Setting the share of Y replaced by In so that YN (rock salt) has the required volume per atom

We seek the share of Y replaced by In at which YN (rock salt) has a volume per atom of 13.617 Å³ (tolerance 0.080 Å³). The volume per atom is calculated with PET-OMat-S, using UPET. We may carry out runs at 0, 25, 50, 75 and 100 % and at no intermediate or additional settings.

At 50 % the result is 14.032 Å³. Since the result exceeds the target and one run gives no direction, we next try 100 % and obtain 13.095 Å³. A straight line through the two latest results meets the target near 72 %, so the next run is at 75 %: 13.573 Å³. This is within the tolerance of the target, so the search ends here.